A target volume per atom of 9.282 Å³, with a tolerance of 0.030 Å³, is set for Co2SiO4 (spinel). The required pressure is located by calculations with rigid-ion Morse in LAMMPS 22 Jul 2025. Runs are restricted to 0, 4, 8 and 12 GPa.

A value of 9.693 Å³ results from the initial run at 0 GPa. The value obtained so far is too high. Since pressure lowers the volume per atom, 8 GPa was run next, and 9.301 Å³ was obtained. This is within the tolerance, and the search ends after two runs.